Setting the in-plane stress of Al3CoCu (I4mm) by biaxial strain in the (001) plane

For Al3CoCu (I4mm), we look for the biaxial strain in the (001) plane that brings the in-plane stress to -2.5 GPa, to within 0.2 GPa, using PBEsol calculations in VASP. For this, the options are -2, -1, +1 and +2 %, with nothing outside that list.

Run one is at -1 % and comes out at -1.7 GPa.

The current value is too high. It is known that more stretching needs more tensile stress, so -2 % is the sensible next setting. It gives -2.5 GPa. That falls within tolerance, which finishes the search in two runs.